Calculations with PBE0@PBE in GPAW were run one candidate at a time to find which of 10 single layers had an ionisation energy of 7.95 eV, within 0.05 eV. Structural relaxation had been carried out earlier with r2SCAN, and the relaxed structures were used as given. Before the search began, we collected the band gap of each candidate from earlier calculations, as shown in the table.

```
candidate  band gap (eV)
BaSb2Te4             1.9
HfSnO3               5.4
BaIn2Te4             1.8
BaBi2Te4             2.2
InS                  3.3
PbBr2                4.3
Al3Se2S              3.4
AlGa3Te4             2.4
ZrHf3S8              2.9
In2SeS               3.1
```

We used a trend seen in earlier results for single layers: a larger band gap mostly went with a higher ionisation energy. The search began with InS. Its ionisation energy was calculated as 7.19 eV. The result was below the target, and we moved to a larger band gap with PbBr2 (4.3 eV), which gave 7.97 eV. This was the crystal in question, found after two runs.